Among 13 crystals that contain oxygen, one is sought whose mean nearest-neighbour distance equals 2.037 Å to within 0.020 Å. Calculations with r2SCAN in VASP are made for a single candidate at a time. Each candidate's mean atomic mass is known beforehand and is given in the table below.

| candidate | structure | mean atomic mass (u) |
|---|---|---|
| Cd3SeO2 | P-3m1 | 74.7 |
| ZrSO | P4/nmm | 46.4 |
| KBrO3 | R3m | 33.4 |
| La2TeSO2 | Aem2 | 78.2 |
| InSnO4 | I-4m2 | 49.6 |
| AlGaO3 | I4/mcm | 28.9 |
| Na2Zn2O3 | P2_1/c | 32.1 |
| LaMgInO4 | I4mm | 48.9 |
| Ba3SrNb2O9 | P6_3/mmc | 55.3 |
| LuAlSi2O7 | C2/c | 33.6 |
| YGaO3 | R-3c | 41.3 |
| BaHfAs2O8 | P-3m1 | 49.5 |
| Ba2PdWO6 | Fm-3m | 66.1 |

The choice is guided by earlier results for crystals that contain oxygen, in which a higher mean atomic mass usually accompanies a larger mean nearest-neighbour distance.

The first candidate is La2TeSO2, whose mean nearest-neighbour distance comes out at 2.422 Å. Since the result is above the target, InSnO4 is chosen next for its lower mean atomic mass of 49.6 u. Its result is 2.062 Å. Drawing a straight line through the two latest results gives a mean atomic mass of about 47.6 u. ZrSO, with 46.4 u, is the nearest of those remaining and gives 2.381 Å. Contrary to expectation, ZrSO takes the value further from the target, which shows that the mean atomic mass does not determine everything. The search goes on. With the value above the target, a candidate with a lower mean atomic mass is needed, and AlGaO3 (28.9 u) gives 1.878 Å. Linear estimate from the last two results: mean atomic mass about 34.4 u. Closest remaining candidate: LuAlSi2O7, at 33.6 u. Result: 1.695 Å. LuAlSi2O7 does not follow the expected trend: its result is further from the target. The mean atomic mass alone is therefore not a reliable guide, and the search carries on. With the value below the target, a candidate with a higher mean atomic mass is needed, and YGaO3 (41.3 u) gives 2.017 Å. This is the crystal that was sought, and the search ends here.